We search 14 crystals of space group I-4 that contain tellurium for a mean nearest-neighbour distance of 2.70 Å within 0.01 Å, running r2SCAN in the unnamed plane-wave code for one candidate after another. The mean atomic mass of each candidate is already known:

| candidate | mean atomic mass (u) |
|---|---|
| GaAg2BTe4 | 100.83 |
| GaInAg2Te4 | 113.84 |
| Li2CdSiTe4 | 83.10 |
| In2CuAgTe4 | 113.93 |
| ZnCuAgSiTe4 | 96.91 |
| ZnCu2GeTe4 | 96.94 |
| Tl2CuAgTe4 | 136.32 |
| GaInCdTe4 | 115.34 |
| ZnAu2GeTe4 | 130.29 |
| LiAgB2Te4 | 80.85 |
| ZnAg2GeTe4 | 108.02 |
| AlGaCu2Te4 | 91.77 |
| LiIn2CuTe4 | 101.32 |
| AlGaAg2Te4 | 102.86 |

In earlier results for crystals of space group I-4 that contain tellurium, the mean nearest-neighbour distance is mostly larger where the mean atomic mass is higher. The search relies on this within these crystals.

We start with ZnAg2GeTe4. Its mean nearest-neighbour distance comes out as 2.67 Å.

Below the target, so the search turns to a higher mean atomic mass. GaInAg2Te4, at 113.84 u, yields 2.70 Å.

The search therefore ends here, with this crystal as the one sought.